Finding the strain along [0001] under uniaxial stress at which W4MoN5 (P-6m2) reaches a target uniaxial stress

Using VASP with r2SCAN, we search for the strain along [0001] under uniaxial stress that gives W4MoN5 (P-6m2) a uniaxial stress of -5.53 GPa, accepting any result within 0.60 GPa of this value. Runs are available at -1, -0.5, +0.5 and +1 % and at no other setting.

At -0.5 %, the starting point of the search, the result is -2.73 GPa. As the current result is too high and more stretching needs more tensile stress, the search continues on the side this indicates, with -1 %. That run gives -5.58 GPa. Since this falls inside the tolerance, the search ends, after two runs in total.